Which of 11 films that contain gallium has a band gap of 1.303 eV, within 0.080 eV? I calculate the band gap with PBEsol in VASP 6.6.1, one candidate at a time.

For each candidate, the mean nearest-neighbour distance is available from earlier calculations:

| candidate | crystal structure | film | mean nearest-neighbour distance (Å) |
|---|---|---|---|
| AlGa2N3(11-20) | P3m1 | 4.7 Å | 1.85 |
| GaP(001) | rock salt | 7.6 Å | 2.51 |
| AlGa2As2N(100) | I-4m2 | 3.7 Å | 2.14 |
| AlGa2In2As5(11-20) | R3m | 4.1 Å | 2.46 |
| GaIn(001) | – | 9 Å, Ga at the surface | 2.98 |
| AlGa2InP4(010) | Cm | 3.9 Å | 2.31 |
| GaAlP2(001) | Pmmn | 14.4 Å | 2.48 |
| Al2GaSb2As(010) | Imm2 | 12.7 Å | 2.53 |
| Al2Ga2GeO8(001) | C2/m | 7.6 Å | 1.82 |
| Al2Ga2InP5(100) | I-4m2 | 5.9 Å | 2.37 |
| AlGaO3(11-20) | R3m | 6.2 Å | 1.83 |

Among films that contain gallium, those with a larger mean nearest-neighbour distance have mostly shown a smaller band gap in earlier results. I relied on this when selecting candidates.

1. I start with Al2GaSb2As(010), whose band gap comes out at 0.449 eV.
2. That is too low, so I take a crystal with a smaller mean nearest-neighbour distance next: AlGa2As2N(100), with 2.14 Å. It gives 0.433 eV.
3. Contrary to the rule of thumb, AlGa2As2N(100) took the value further from the target. The mean nearest-neighbour distance clearly does not decide everything, and I go on. Since the value is below the target, I choose Al2Ga2GeO8(001), whose mean nearest-neighbour distance is smaller at 1.82 Å. Its result is 1.310 eV.

This is the crystal I was looking for.